**Crystals of space group P3m1 with a desired bulk modulus**

Which of 12 crystals of space group P3m1 has a bulk modulus of 149.78 GPa, within 4.00 GPa? We calculate the bulk modulus one candidate at a time with PBE in VASP.

Previously calculated volumes per atom of the candidates are given below.

```
candidate  volume per atom (Å³)
HgSnPN                   21.897
YScGaN3                  11.989
AlInBi2                  36.572
ZrWSi                    18.293
Mg2PI                    25.628
Al2BP2N                  14.391
Si2Ge3Sn3                27.283
Mg2PBr                   23.390
Mg2PCl                   22.018
BaZn2TeC                 22.784
In3SbAs2                 31.892
LuYO3                    13.223
```

Earlier results show that crystals of space group P3m1 with a larger volume per atom mostly have a lower bulk modulus. The selection follows this trend.

The calculation begins with In3SbAs2 and yields 43.67 GPa.

To raise the result, the next candidate has a smaller volume per atom: Al2BP2N at 14.391 Å³, yielding 108.88 GPa.

This is too low, so a crystal with a smaller volume per atom follows: YScGaN3 (11.989 Å³), giving 180.34 GPa.

Linear estimation suggests a volume per atom of about 13.016 Å³. Among those left, LuYO3 (13.223 Å³) is closest, with a result of 146.18 GPa.

This crystal is the one sought, and the search ends.